Using revTPSS in VASP 6.6.1, we calculate the minimum direct gap of 13 crystals that contain silicon one by one until one reaches 5.896 eV, within 0.200 eV. The following table collects the mean nearest-neighbour distance of the candidates from earlier calculations.

```
candidate,structure,mean nearest-neighbour distance (Å)
SiGe3,P6_3mc,2.4185
SiO2,rutile,1.7707
SiP2O7,P6_3/m,1.5541
SiO2,R32,1.6263
Si3Ge4Sn,P-43m,2.4525
HfSiO4,R-3m,1.9530
SiGe,zinc blende,2.4095
Mg4Si2GeSnN8,P1,1.8607
ZrHfSi2O8,I-4,1.7429
Zr2SiGeO8,Imm2,1.8717
Si11Ge3,R3m,2.3663
ZrSiO4,Cmmm,1.8580
SiO2,P3_221,1.6236
```

To choose among the candidates, we use what earlier results for crystals that contain silicon show: a larger mean nearest-neighbour distance mostly comes with a smaller minimum direct gap.

The first candidate is Zr2SiGeO8, with a minimum direct gap of 2.332 eV. The result falls short, and the next choice is SiO2 (P3_221), whose mean nearest-neighbour distance of 1.6236 Å is smaller. It yields 6.272 eV. Joining the last two results by a straight line, the target falls at a mean nearest-neighbour distance of roughly 1.6473 Å. Among those left, SiO2 (R32) with 1.6263 Å is nearest, and its result is 5.945 eV. With this result the search is complete, and this is the crystal that was looked for.